**Finding the share of Si replaced by Ge that gives HfSiO4 (F-43m) a target density**

Question: at which share of Si replaced by Ge does the density of HfSiO4 (F-43m) reach 3.38 g/cm³, within 0.01 g/cm³? We answer it with calculations using MACE-MPA-0+D3(BJ) in MACE 0.3.16. The available settings are 0, 25, 50, 75 and 100 %. There are no runs at any other setting.

The first run is at 0 % and gives 3.22 g/cm³. We started at one end of the settings and landed too low. So the search continues on the only side left, with 25 %, giving 3.28 g/cm³. A linear estimate from the last two runs gives about 67 %. The closest available setting is 75 %, and it gives 3.38 g/cm³. That is close enough to 3.38 g/cm³, within the tolerance, so the search ends after three runs.

The table below repeats each run from the text above, in chronological order.

| share replaced (%) | density (g/cm³) |
|---|---|
| 0 | 3.22 |
| 25 | 3.28 |
| 75 | 3.38 |